A crystal with a set density, sought among crystals of space group I4_1/amd

Target: a density of 5.02 g/cm³, within 0.20 g/cm³, among 10 crystals of space group I4_1/amd. Each candidate is calculated in turn with PBE in SIESTA.

For guidance, the already known mean atomic mass of every candidate is tabulated below.

| candidate | mean atomic mass (u) |
|---|---|
| TaBO4 | 43 |
| VInO4 | 38 |
| LaSi2 | 65 |
| TiAl2 | 34 |
| CaMoO4 | 33 |
| NbS2 | 52 |
| ZrPbO4 | 60 |
| Pb | 207 |
| LiAg | 57 |
| YAsO4 | 38 |

Earlier results for crystals of space group I4_1/amd show that those with a higher mean atomic mass mostly have a higher density. This was used to guide the choice. The first candidate is NbS2, with a density of 4.48 g/cm³. The result is too low, so a crystal with a higher mean atomic mass is taken next: LaSi2, with 65 u. It gives 4.92 g/cm³. This crystal matches the target, so the search is stopped. Total: two runs.